Goal: a volume per atom of 15.7 Å³ ± 0.2 Å³ for Li13Sn5 (P-3m1), by varying the pressure. Calculations: r2SCAN, the unnamed code. The calculations can be run at 0, 3, 6 and 9 GPa and at no other setting.

The first run, at 9 GPa, gives 14.8 Å³. The value is too low. Since pressure lowers the volume per atom, the next setting is 6 GPa, which gives 15.6 Å³. The answer is 6 GPa, where the value is 15.6 Å³, found in two runs.